The task is to find a crystal with a maximum zone-centre phonon frequency without LO shift of 456.73 cm⁻¹, within 20.00 cm⁻¹, among 8 crystals of three elements. The maximum zone-centre phonon frequency without LO shift of each candidate is computed separately with PET-MAD-S 1.6 in UPET. Each candidate's mean atomic mass, known in advance, is given below.

| candidate | structure | mean atomic mass (u) |
|---|---|---|
| HfWS4 | Pc | 82 |
| HfZnF6 | R-3 | 45 |
| MgHfF6 | R-3 | 40 |
| Ge3Se2S | P-3m1 | 68 |
| AgAsF4 | Cmmm | 43 |
| Hf3W3Sb2 | R32 | 166 |
| TaNbN2 | Pmmn | 75 |
| TaNb6P7 | R-3m | 68 |

The choice is guided by a trend seen in earlier results for crystals of three elements: a higher mean atomic mass mostly comes with a lower maximum zone-centre phonon frequency without LO shift. We begin with TaNbN2 and obtain 558.42 cm⁻¹. The result exceeds the target. We therefore choose HfWS4, whose mean atomic mass is higher (82 u), and obtain 442.90 cm⁻¹. This crystal is the one sought, and the search ends.